Searching crystals that contain nitrogen for a target density

The aim is a density of 6.733 g/cm³ (within 0.200 g/cm³) among 10 crystals that contain nitrogen. r2SCAN calculations in VASP 6.6.1 treat one candidate at a time.

Each candidate's mean atomic mass, available beforehand, is tabulated below.

```
candidate   structure  mean atomic mass (u)
Zr8Te3SeN8       Imm2                    65
Y2AlInN4         Pmm2                    47
Al2PN             R3m                    25
Na4P3C4N         Fmm2                    21
ScInN2          P-3m1                    47
CdGeN2          I-42d                    53
MgSiN2            R3m                    20
ScN         rock salt                    29
Ti3InN4         Pm-3m                    39
In2TeN           Imma                    93
```

Earlier results for crystals that contain nitrogen indicate that those with a higher mean atomic mass mostly have a higher density, which is used to guide the search. For MgSiN2, the first candidate, the calculated density is 3.092 g/cm³. Since the value is too low, Zr8Te3SeN8 is tried next, having a higher mean atomic mass of 65 u. It yields 6.592 g/cm³. Since this agrees with the target of 6.733 g/cm³, the search ends with this crystal.